Goal: find which of 12 crystals that contain titanium has a refractive index of 2.492, within 0.050. We calculate the refractive index one candidate at a time with PBEsol in Quantum ESPRESSO. The crystal structures were relaxed beforehand with PBE.

Below is the minimum direct gap per candidate, as found in earlier calculations.

```
candidate  structure  minimum direct gap (eV)
TiO2        P4_2/mnm                    1.809
HfTiO4         F-43m                    4.019
TiO2          P6_222                    3.396
CaTiO3          Amm2                    2.946
PbTiO3          Amm2                    2.577
BaTiO3          P4mm                    2.339
BaTiO3          Amm2                    2.894
PbTiO3          P4mm                    2.804
TiO2           Fd-3m                    3.229
SrTiO3          Amm2                    2.489
TiSiC2          P3m1                    1.307
TiSiO4         F-43m                    4.264
```

Earlier work on crystals that contain titanium suggests a rule of thumb: where the minimum direct gap is larger, the refractive index is mostly lower. We follow it here.

First candidate: TiSiC2, with a refractive index of 3.588.

Too high, so we chose CaTiO3, with a larger minimum direct gap of 2.946 eV. It gives 2.364.

Drawing a straight line through the two latest points suggests a minimum direct gap near 2.775 eV. So next is PbTiO3 (P4mm) (2.804 eV): 2.497.

That settles it: this is the crystal we were looking for.